We search 8 crystals that contain zinc for one with an elastic constant C44 of 5.8 GPa within 1.0 GPa, calculating elastic constant C44 with PET-OMat-S+D3(BJ) in UPET for one candidate at a time.

The mean nearest-neighbour distance of the candidates, known from previous calculations, is listed below.

| candidate | mean nearest-neighbour distance (Å) |
|---|---|
| Zn2SeS (P-4m2) | 2.37 |
| ZnPbTe2 (P6_3mc) | 2.76 |
| ZnCu2GeSe4 (I-4) | 2.40 |
| Zn3CdSeS3 (R3m) | 2.38 |
| ZnCd2Te2Se (P3m1) | 2.64 |
| Y2ZnS4 (spinel) | 2.47 |
| ZnPbI4 (P3m1) | 3.04 |
| ZnCd6S7 (I-4m2) | 2.50 |

The selection is guided by earlier results for crystals that contain zinc: in these, the elastic constant C44 mostly falls as the mean nearest-neighbour distance rises. The first candidate, Zn3CdSeS3, gives an elastic constant C44 of 22.9 GPa. This is above the target, so the next candidate has a larger mean nearest-neighbour distance: ZnCd2Te2Se, with a mean nearest-neighbour distance of 2.64 Å. It gives 12.1 GPa. From a linear fit to the last two results, the target corresponds to a mean nearest-neighbour distance near 2.79 Å. ZnPbTe2, at 2.76 Å, is calculated next: 5.6 GPa. This is the crystal that was sought, and the search ends.